The question is at which biaxial strain in the (0001) plane the mean nearest-neighbour distance of VMoN2 (P-6m2) reaches 2.0809 Å, within 0.0007 Å. Calculations with PET-OMAD-S in UPET answer it. The available runs are limited to -1.5, -1, -0.5 and 0 %.

The first setting is 0 %. It gives 2.0897 Å. The next run uses −0.5 % and gives 2.0863 Å. This choice follows from the last result, which was too high, and from the fact that stretching a crystal usually moves its atoms apart.

A straight line through the last two runs reaches the target at about −1.29 %. The nearest setting available is −1.5 %. It gives 2.0795 Å. The target lies between the results at −1.5 % and −0.5 %. So the next run is at −1 %, between the two. It gives 2.0829 Å. No setting meets the target of 2.0809 Å. It lies between the results for −1.5 % and −1 %, which are neighbours. Both miss the tolerance. The nearest result is 2.0795 Å, from −1.5 %. Linear interpolation puts the target at about −1.29 %.